Finding the biaxial strain in the (001) plane that gives GeO2 (Pbcn) a set in-plane stress

The question is which biaxial strain in the (001) plane brings the in-plane stress of GeO2 (Pbcn) to 3.0 GPa, within 0.6 GPa. Each run uses PBEsol in SIESTA 5.4.2. The search is limited to runs at -1.5, -0.75, +0.75 and +1.5 %.

The search starts at +1.5 % and gets 5.6 GPa. The current value is too high. As more stretching needs more tensile stress, the search steps to −0.75 % and obtains −3.1 GPa. The last two runs, joined by a straight line, point to about +0.83 %. +0.75 % is the closest available and gives 3.0 GPa. That meets the target: at +0.75 %, the result is 3.0 GPa, against 3.0 GPa, after three runs.

Every run described, listed in order:

\begin{tabular}{lr}
\hline
strain (\%) & in-plane stress (GPa) \\
\hline
1.5 & 5.6 \\
-0.75 & -3.1 \\
0.75 & 3.0 \\
\hline
\end{tabular}